Screening films with (11-20) faces for a target maximum atomic spin moment

The aim is to identify which of 10 films with (11-20) faces has a maximum atomic spin moment of 2.12 μB, within 0.08 μB. The maximum atomic spin moment is calculated for one candidate at a time, using r2SCAN in VASP. The geometries were taken from an earlier relaxation carried out with PBE.

For all candidates, the density of states near the Fermi level has already been calculated. The values are collected below.

```
candidate        crystal structure                    film  DOS within 0.2 eV of the Fermi level (states/eV per atom)
Ti5Se2S3(11-20)                  –  8 Å, Se at the surface                                                        0.3
TiIn(11-20)                WC type                   9.3 Å                                                        0.7
CoCu(11-20)                   R-3m                   7.5 Å                                                        0.6
Co2Ir(11-20)             CdI2 type                   5.3 Å                                                        0.9
FeCo(11-20)                WC type                   8.7 Å                                                        0.5
FeNi(11-20)                   R-3m                   5.0 Å                                                        1.0
CdNiSe2(11-20)                 R3m                   6.1 Å                                                        0.5
Co2Pd(11-20)             CdI2 type                   6.6 Å                                                        0.8
PrHg2(11-20)                P6/mmm                   5.1 Å                                                        1.6
AlCoAg(11-20)                 P3m1                   7.0 Å                                                        0.4
```

Among films with (11-20) faces, a higher density of states near the Fermi level has mostly been found together with a larger maximum atomic spin moment in earlier results, and the search is directed accordingly. The first calculation is carried out for PrHg2(11-20) and yields a maximum atomic spin moment of 2.55 μB. Since the result exceeds the target, the next candidate should have a lower density of states near the Fermi level. FeNi(11-20), at 1.0 states/eV per atom, is selected and yields 3.19 μB. The result for FeNi(11-20) moved away from the target, contrary to the rule of thumb, which shows that the density of states near the Fermi level is not the only factor. The search continues. As the result is too high, a candidate with a lower density of states near the Fermi level is taken next. For CdNiSe2(11-20) (0.5 states/eV per atom), the calculation gives 1.05 μB. Fitting a straight line to the last two points gives a density of states near the Fermi level of roughly 0.8 states/eV per atom for the target. Among the candidates left, Co2Pd(11-20), with 0.8 states/eV per atom, is closest. Its result is 2.12 μB. This crystal meets the criterion, and no further candidates need to be examined.